# Searching crystals that contain zinc for a given formation energy

Which of the 14 crystals that contain zinc has a formation energy of -0.9577 eV/atom, give or take 0.0600 eV/atom? I checked one candidate at a time with LDA calculations in SIESTA.

I have listed the mean nearest-neighbour distance for every candidate below, as known from earlier calculations.

| candidate | structure | mean nearest-neighbour distance (Å) |
|---|---|---|
| Mg2ZnCdS2O2 | Pm | 2.08 |
| Zn3CdSe4O12 | P-1 | 1.85 |
| Zn5HgTe6 | Pm | 2.64 |
| MgZn2S3 | R3m | 2.33 |
| Mg3ZnPt3Sn | Pmm2 | 2.73 |
| ZnGeAs2 | I-42d | 2.44 |
| Mg3Zn | P6_3/mmc | 2.89 |
| ZnSeO3 | Pnma | 1.86 |
| Zn7SeS6 | Imm2 | 2.30 |
| ZnSn7O8 | I4mm | 2.18 |
| ZnSiN2 | Pna2_1 | 1.80 |
| ZnGeN2 | Pna2_1 | 1.89 |
| ZnSn3O4 | P-1 | 2.09 |
| Mg2Zn3TeS4 | R3m | 2.36 |

Earlier results for crystals that contain zinc show that those with a larger mean nearest-neighbour distance mostly have a higher formation energy as well, so I used that to guide the choice.

The first candidate was Zn5HgTe6, and its formation energy came out as -0.1845 eV/atom.

Too high, so I picked ZnSn7O8, whose mean nearest-neighbour distance of 2.18 Å is smaller. Its result was -1.5189 eV/atom.

Going by a straight line through the last two results, a mean nearest-neighbour distance of about 2.37 Å should hit the target. That made Mg2Zn3TeS4, with 2.36 Å, the next choice, and it gave -0.9843 eV/atom.

Since this is within the tolerance, this crystal is the answer, found after three runs.